I ask at which strain along [001] under uniaxial stress the minimum direct gap of SnO2 (rutile) reaches 0.49 eV, within 0.02 eV, and answer it with LDA calculations in SIESTA. For this question I am restricted to runs at -3, -1.5, 0, +1.5 and +3 %.

Beginning with 0 %, I get 0.60 eV.

That is too high, and one run does not show which way to go, so I make a second run at -3 %. It gives 0.79 eV.

From the last two runs, a straight line points to about +1.7 %. At +1.5 %, the nearest available setting, the result is 0.50 eV.

This result lies close enough to 0.49 eV, and the search ends after three runs.